The aim is to find which of 13 crystals of four elements has a transverse speed of sound of 3.498 km/s, within 0.080 km/s. The transverse speed of sound is calculated for one candidate at a time with SevenNet-l3i5 in SevenNet. Below, the table lists the mean atomic mass of each candidate, which is already known.

| candidate | mean atomic mass (u) |
|---|---|
| AlTlSeS (R3m) | 85.6 |
| Eu3In2O5F2 (I4/mmm) | 67.0 |
| TaPb2SbS6 (C2/m) | 90.9 |
| ZnAl4CdO8 (F-43m) | 29.6 |
| Li2Zn2AgAu (P-6m2) | 74.9 |
| SrCaHf2O6 (Imm2) | 58.1 |
| Ti2Ta3NbN6 (P-6m2) | 68.0 |
| BaSrIrO4 (I4mm) | 68.7 |
| Y2VPO8 (I-4m2) | 32.3 |
| AlGaSb2N4 (Pm) | 49.5 |
| TiAlPtW (P4mm) | 113.4 |
| Ni3CuAg2Sn2 (Pmm2) | 86.6 |
| Ga4In2As3P3 (Cm) | 68.9 |

The next candidate was chosen using a trend from earlier results for crystals of four elements: a higher mean atomic mass mostly goes with a lower transverse speed of sound.

The first calculation, for Li2Zn2AgAu, gives 1.246 km/s.

The result is below the target, so we choose a crystal with a lower mean atomic mass, namely ZnAl4CdO8 (29.6 u). It gives 3.970 km/s.

From a straight line through the last two results, the target should lie at a mean atomic mass of about 37.4 u. Y2VPO8, at 32.3 u, is the nearest of those left and gives 3.446 km/s.

This is within the tolerance, and the search ended after three runs with this crystal.